Among 11 crystals that contain selenium, a crystal is sought whose formation energy is −0.7161 eV/atom, within 0.0200 eV/atom. Each candidate is calculated in turn with PBE+D3, using CP2K 2026.2.

The table below gives the known mean atomic mass of every candidate.

| candidate | mean atomic mass (u) |
|---|---|
| Hg3SeS2 (C2) | 124 |
| Zn2SeS (P3m1) | 60 |
| Bi4TeSeS4 (Cm) | 117 |
| Cd7HgTe2Se6 (Amm2) | 107 |
| CaCu2SnSe4 (I-4) | 75 |
| Bi3Se4 (R-3m) | 135 |
| CaLi4Se2I2 (P4/mmm) | 53 |
| Bi2Sb2TeSe2S3 (Pm) | 104 |
| Bi4Sb4Te5SeS6 (Pm) | 112 |
| ZnCd3SeS3 (Amm2) | 72 |
| Zn4Te3Se (P-4m2) | 90 |

For crystals that contain selenium, previous results indicate that the formation energy is mostly higher where the mean atomic mass is higher. Candidates are chosen accordingly. For the first candidate, Bi2Sb2TeSe2S3, the formation energy is found to be −0.2689 eV/atom. This is too high, so a crystal with a lower mean atomic mass is taken next: ZnCd3SeS3, whose mean atomic mass is 72 u. It gives −0.7298 eV/atom. With the target at −0.7161 eV/atom, this result is close enough, and the search concludes with this crystal.